Screening crystals that contain magnesium by minimum direct gap

Among 11 crystals that contain magnesium, we look for one with a minimum direct gap of 1.55 eV within 0.10 eV. PBEsol+D3(BJ) calculations in SIESTA handle one candidate after the other. The following table lists the volume per atom for each candidate, taken from earlier calculations.

| candidate | volume per atom (Å³) |
|---|---|
| SrMg2Sb2 (P-3m1) | 28.596 |
| MgCd4Se5 (I-4m2) | 27.502 |
| CaMg2As2 (P-3m1) | 22.203 |
| MgO (rock salt) | 9.272 |
| MgSiO3 (Cmcm) | 8.069 |
| KMgSb (P4/nmm) | 29.435 |
| SrMg2Bi2 (P-3m1) | 30.203 |
| MgTe (NiAs type) | 25.090 |
| Mg3Zn3Te5S (P3m1) | 28.388 |
| MgZnSe2 (P3m1) | 24.156 |
| SrMg2As2 (P-3m1) | 23.845 |

For crystals that contain magnesium, earlier results link a larger volume per atom to a smaller minimum direct gap in most cases, and the choice of the next candidate follows this trend.

For MgTe, the first candidate, the calculation yields 2.22 eV. That is too high, so the next candidate has a larger volume per atom: SrMg2Sb2, at 28.596 Å³. It gives 1.53 eV. This is the crystal the search looks for, so the search stops.